Which of 14 crystals of space group R3m has a density of 6.54 g/cm³, within 0.20 g/cm³? Candidates are calculated one at a time with LDA in CP2K.

Each candidate is listed below with its known mean atomic mass.

```
candidate  mean atomic mass (u)
GaInAsN                      68
AlGa3Sb4                     90
Mg2SeS                       40
VGaGe2                       66
In7SbAs5P                    95
Ga7AsP6                      53
Zn4HgTe5                    110
Bi3SbTe6                    151
Si6SnC                       37
AlIn4P5                      64
HgZnTe2                     130
ScBiTe3                     127
BiSbTe2Se                   133
InSbTeSe2                   104
```

Among crystals of space group R3m, a higher mean atomic mass has mostly gone together with a higher density in earlier results, and the choice was made accordingly.

For the first candidate, Si6SnC, the result is 3.43 g/cm³. The result is too low, so a crystal with a higher mean atomic mass is chosen next: InSbTeSe2, with 104 u. It gives 6.53 g/cm³. InSbTeSe2 meets the target with 6.53 g/cm³.